**Selecting from crystals that contain indium by band gap**

The question is which of 12 crystals that contain indium has a band gap of 2.387 eV within 0.090 eV. To answer it, we calculate the band gap with HSEsol in VASP, taking the candidates one by one. All crystal structures had first been relaxed with PBEsol, and the calculations were then carried out on those structures.

For each candidate the mean atomic mass is already known, as the following table shows.

<table>
<tr><th>candidate</th><th>structure</th><th>mean atomic mass (u)</th></tr>
<tr><td>InBi</td><td>zinc blende</td><td>162</td></tr>
<tr><td>AlIn5As6</td><td>Cm</td><td>88</td></tr>
<tr><td>In2AsP</td><td>Pmn2_1</td><td>84</td></tr>
<tr><td>AlGaIn2O6</td><td>P-6m2</td><td>42</td></tr>
<tr><td>GaIn4Sb2P3</td><td>Cm</td><td>87</td></tr>
<tr><td>Ga3InP4</td><td>P-43m</td><td>56</td></tr>
<tr><td>Ga2InN3</td><td>P-3m1</td><td>49</td></tr>
<tr><td>InN</td><td>WC type</td><td>64</td></tr>
<tr><td>In2CdTe4</td><td>I-4</td><td>122</td></tr>
<tr><td>ScGaInN3</td><td>Pc</td><td>45</td></tr>
<tr><td>GaIn2Sb2P</td><td>P3m1</td><td>96</td></tr>
<tr><td>InN</td><td>zinc blende</td><td>64</td></tr>
</table>

Within crystals that contain indium, earlier results show that a smaller band gap is mostly found together with a higher mean atomic mass, and we let this guide the choice.

Our first choice is In2AsP, for which we obtain 0.829 eV. To raise the result, a candidate with a lower mean atomic mass is selected: ScGaInN3 (45 u), giving 2.342 eV. With this result inside the tolerance, we have found the crystal we were looking for.